For Al2O3 (R3m), the question is which biaxial strain in the (0001) plane brings the mean nearest-neighbour distance to 1.840 Å, within 0.002 Å. Runs with PET-OMAD-S in UPET 0.3.1 settle it. Calculations are available only at the following settings: -3, -2, -1 and 0 %.

A first calculation at 0 % yields 1.870 Å. The value so far is too high. Since stretching a crystal usually moves its atoms apart, the next setting lies on the side that corrects this, and it is -2 %. It gives 1.850 Å. By a linear estimate from the two latest runs the target lies at about -3.0 %, so the next run is made at -3 %, the nearest setting available. It gives 1.840 Å. The run at -3 %, giving 1.840 Å, meets the target of 1.840 Å. In all, three runs were needed.

For reference, the runs are gathered below in the sequence in which they were performed.

```
strain (%),mean nearest-neighbour distance (Å)
0,1.870
-2,1.850
-3,1.840
```